# Finding the biaxial strain in its plane that gives CdSnTeSe (single layer) a chosen mean nearest-neighbour distance

For CdSnTeSe (single layer), we look for the biaxial strain in its plane at which the mean nearest-neighbour distance equals 2.7552 Å within 0.0020 Å. Each run uses PBEsol in VASP. The calculations cover only the settings -1, 0, +1 and +2 %.

A first calculation at 0 % returns 2.7520 Å. The value so far is too low. Since stretching a crystal usually moves its atoms apart, the next run moves to +2 %, which gives 2.7688 Å. Since the target falls between the values at 0 % and +2 %, the next run goes to +1 %, which lies between them. We obtain 2.7599 Å. The settings 0 % and +1 % are neighbours, and the target 2.7552 Å lies between their results, yet neither result falls within the tolerance. The closer of the two is 0 %, with 2.7520 Å. A straight line between the two results reaches the target at about +0.4 %.